Which of 13 crystals of space group P-3m1 has a minimum direct gap of 2.1 eV, within 0.2 eV? I calculate the minimum direct gap with HSE06 in VASP 6.6.1, one candidate at a time. For the structures themselves I relied on a prior relaxation with r2SCAN.

The mean atomic mass is known for all candidates. The table below shows it.

| candidate | mean atomic mass (u) |
|---|---|
| LaSc2AlO6 | 35.2 |
| BaSr2Hf3O9 | 66.1 |
| CaAl2C2 | 23.6 |
| MgAl2C2 | 20.5 |
| BaMg2Bi2 | 120.8 |
| AlAuS2 | 72.0 |
| Hf2SN2 | 83.4 |
| Zr2CN4 | 35.8 |
| Cd3Se2S | 87.9 |
| NaLi2LaP2 | 39.6 |
| SrAg2Te2 | 111.7 |
| CaMg2Sb2 | 66.4 |
| Sr2CaO3 | 43.9 |

I choose the candidates using a trend from earlier results: among crystals of space group P-3m1, the minimum direct gap is mostly smaller where the mean atomic mass is higher.

I start with BaMg2Bi2. The calculation gives 1.0 eV. Since the value is too low, I move to Cd3Se2S, whose mean atomic mass is lower at 87.9 u. The result is 1.2 eV. Too low. The next candidate should have a lower mean atomic mass, so I pick CaMg2Sb2 (66.4 u), which gives 2.1 eV. This is the crystal I was after, which ends the search.